This workflow looks for the biaxial strain in the (001) plane that brings the static permittivity of SiO2 (rutile) to 12.2, allowing a deviation of 0.1, and answers the question with PBEsol calculations in Quantum ESPRESSO 7.5. No runs can be made between the listed settings, which are -0.75, 0, +0.75 and +1.5 %.

At 0 %, the starting point, the result is 10.9. The value lies below the target. Since one run alone does not reveal the direction, a second run is made at -0.75 %, which gives 10.5.

The value moved away from the target, so the next run is made on the other side, at +0.75 %, giving 11.5. Drawing a straight line through the two most recent results puts the target near +1.80 %, so the next run uses the closest available setting, +1.5 %, and obtains 12.2. This result lies within the tolerance around the target of 12.2, so the search stops here after four runs.